The aim here is to find the biaxial strain in the (0001) plane at which Ca4PdO6 (R-3c) attains a density of 4.448 g/cm³, to within 0.010 g/cm³. The answer comes from calculations with r2SCAN, run in VASP 6.6.1. Calculations are available only at the following settings: -3.6, -2.4, -1.2 and 0 %.

At 0 %, the starting point, the calculation returns 4.300 g/cm³. It is well established that stretching a crystal usually lowers its density. As the current result was too low, the setting -1.2 % was the sensible next choice, and it returned 4.373 g/cm³. A linear estimate from the two most recent results points to roughly -2.4 %. The closest setting that can be used is -2.4 %, and it yields 4.447 g/cm³. The result falls within the tolerance, which concludes the search.